Among 9 copper-doped crystals, which one reaches a substitution energy of -0.52 eV, within 0.10 eV? Calculations with PBE in VASP 6.6.1 go through them one at a time.

Here is the distance to the site's neighbours for each candidate, taken from earlier calculations.

| candidate | crystal structure | defect | mean distance to neighbours (Å) |
|---|---|---|---|
| MgCdSn2O6 | R3 | Cu-doped, cell of 40 atoms | 2.18 |
| Li2FeCoP2 | P-4m2 | Cu-doped, cell of 24 atoms | 2.69 |
| CaPt2 | cubic Laves | Cu-doped, cell of 24 atoms | 2.66 |
| Zn2SiSnO6 | R3 | Cu-doped, cell of 40 atoms | 2.16 |
| Pt | fcc | Cu-doped, cell of 27 atoms | 2.76 |
| MgZnSe2 | R-3m | Cu-doped, cell of 28 atoms | 2.67 |
| TaAl3 | Cu3Au type | Cu-doped, cell of 32 atoms | 2.80 |
| CoNi3Si8 | Pmmm | Cu-doped, cell of 24 atoms | 2.40 |
| Al2NiRu | P4/mmm | Cu-doped, cell of 32 atoms | 2.74 |

Earlier results for copper-doped crystals show that those with a larger distance to the site's neighbours mostly have a lower substitution energy, which helps guide the choice.

First up is Cu-doped Al2NiRu, which gives 0.96 eV.

Above target. Next is Cu-doped TaAl3, chosen for its larger distance to the site's neighbours (2.80 Å), and it gives -0.45 eV.

The candidate Cu-doped TaAl3 meets the target with -0.45 eV, after two runs.